Effect of pressure on the lattice parameter a of LaYAl2O6 (I-42m)

At which pressure does the lattice parameter a of LaYAl2O6 (I-42m) reach 5.26 Å, within 0.01 Å? Calculations with PBEsol in VASP answer this question. Only the following settings are available for the runs: 0, 4, 8, 12 and 16 GPa.

Starting at 4 GPa, the calculation yields 5.22 Å.

Because pressure usually shortens the lattice parameters, a value that is too low calls for a move toward 0 GPa. The run there gives 5.26 Å.

Since the result falls within the tolerance of the target, the search ends.